Screening crystals that contain nitrogen by minimum direct gap

The aim is to find, among 15 crystals that contain nitrogen, one with a minimum direct gap of 7.74 eV to within 0.10 eV. Each candidate was calculated in turn with mBJ in VASP. The geometries used here come from an earlier relaxation with PBE.

The mean atomic mass is already known for each candidate:

| candidate | mean atomic mass (u) |
|---|---|
| Sc7InN8 (P2/m) | 33.85 |
| Ga2In3N5 (R-3m) | 55.39 |
| GaIn3N4 (Cm) | 58.78 |
| Ga4PN3 (P-43m) | 43.99 |
| Y2Sc2InN5 (I4/mmm) | 45.26 |
| YSc2GaN4 (P4/mmm) | 38.07 |
| AlGa5N6 (R3) | 38.30 |
| ScInN2 (C2/m) | 46.95 |
| Ga3PN2 (Imm2) | 44.69 |
| Sc2GaN3 (P-3m1) | 33.61 |
| Mg3N2O8 (P2_1/c) | 17.61 |
| AlN (P6_3/mmc) | 20.49 |
| GaIn3N4 (Pm) | 58.78 |
| Y3Si6N11 (P4bm) | 29.47 |
| TiSi2N4 (I-42d) | 22.87 |

Going by earlier results for crystals that contain nitrogen, candidates with a higher mean atomic mass should mostly have a smaller minimum direct gap, so the choice is made on that basis.

We began with GaIn3N4 (Cm), which gives 0.98 eV.

Below the target, hence a lower mean atomic mass: AlN, with 20.49 u, gives 4.45 eV.

Since the value falls short, we chose Mg3N2O8, with a lower mean atomic mass of 17.61 u, and obtained 7.74 eV.

This meets the target of 7.74 eV, so it is the crystal in question.